# Candidates among crystals of three elements for a wanted effective electron mass

I looked for an effective electron mass of 0.303 mₑ, within 0.020 mₑ, among 12 crystals of three elements. Each candidate was calculated in turn, using PBEsol+D3 in GPAW.

Earlier calculations give the minimum direct gap for each candidate:

| candidate | structure | minimum direct gap (eV) |
|---|---|---|
| Al5GaN6 | P3m1 | 3.393 |
| CsCdCl3 | cubic perovskite | 2.329 |
| In2SeS | R3m | 0.496 |
| CsZnCl3 | cubic perovskite | 1.679 |
| CsNa2P | Heusler | 1.051 |
| Ga4SeS3 | P3m1 | 1.337 |
| GaInSe2 | P-3m1 | 0.417 |
| CuSbCl4 | P2/m | 1.020 |
| CsNa2Sb | Heusler | 0.912 |
| CdZnS2 | P3m1 | 1.390 |
| CsNa2As | Heusler | 0.654 |
| GaInS2 | P-3m1 | 1.000 |

The choice follows a trend seen for crystals of three elements: where the minimum direct gap is larger, the effective electron mass is mostly larger too.

I started with CsNa2Sb, which gave 0.269 mₑ.

That is too low, so I picked a crystal with a larger minimum direct gap: CsNa2P, at 1.051 eV. It gave 0.315 mₑ.

CsNa2P hits the target at 0.315 mₑ, after two runs.